Among 12 crystals that contain hafnium, one with a mean nearest-neighbour distance of 2.56 Å, within 0.03 Å, is sought. The mean nearest-neighbour distance is obtained with r2SCAN in the unnamed code, one candidate per run.

The following table gives the known mean atomic mass of each candidate.

```
candidate      structure  mean atomic mass (u)
HfTaNbC3            I4mm                    81
ZrHfSi2O8           C222                    38
Hf3Ni2Si3           Cmcm                    92
Cs4HfGeCl12         R-3m                    67
Hf2TiC2N            P3m1                    74
HfTi3O8            P-4m2                    38
HfIrSi             P-62m                   133
Hf3Al3C5        P6_3/mmc                    61
ZrHfNb2N4           P3m1                    64
HfTiW2O8            P2/m                    60
Ba4Hf2TiNbO12     I4/mmm                    62
ZrHfGe2O8          I-4m2                    45
```

Among crystals that contain hafnium, a higher mean atomic mass has mostly gone with a larger mean nearest-neighbour distance in earlier results. The choice of candidates follows this trend.

Starting with HfTiW2O8, the result is 1.99 Å. The value falls short of the target, so the search moves to a higher mean atomic mass. HfIrSi, at 133 u, gives 2.56 Å. This crystal is the one that was looked for, and the search ends here.